We seek the number of layers at which MoTeS (P6_3mc) has an energy above the bulk of 0.799 J/m², to within 0.009 J/m², and determine it with PBE+D3(BJ) calculations in VASP. Only a discrete set of settings can be examined here, namely 1, 2, 3 and 5 layers.

Starting at 5 layers, we find 0.876 J/m².

A value that is too high at the very edge of the range leaves only one side to search. Of the settings on that side, 3 layers comes next. It gives 0.854 J/m².

The direction was right but the distance too small. The next run, at 1 layer, gives 0.687 J/m².

The results at 1 layer and 3 layers now bracket the target. A run at 2 layers, between them, gives 0.801 J/m².

The target of 0.799 J/m² is thus met within the tolerance, and the search ends.

The following table summarizes the runs just described, listed in the order in which they were made.

| layers | energy above the bulk (J/m²) |
|---|---|
| 5 | 0.876 |
| 3 | 0.854 |
| 1 | 0.687 |
| 2 | 0.801 |